Here is the question. At which strain along [0001] under uniaxial stress does the mean nearest-neighbour distance of MgHgO2 (R-3m) reach 2.027 Å, within 0.002 Å? We answer it with rev-vdW-DF2 calculations in VASP 6.6.1. The catch is that runs exist for -1.2, 0, +1.2 and +2.4 % and for nothing in between.

First try: 0 %. That gives 2.036 Å.

Right now we are too high. From physics, stretching a crystal usually moves its atoms apart. So the next run should use -1.2 %. That run gives 2.026 Å. That result falls inside the tolerance. The search ends here, with two runs in total.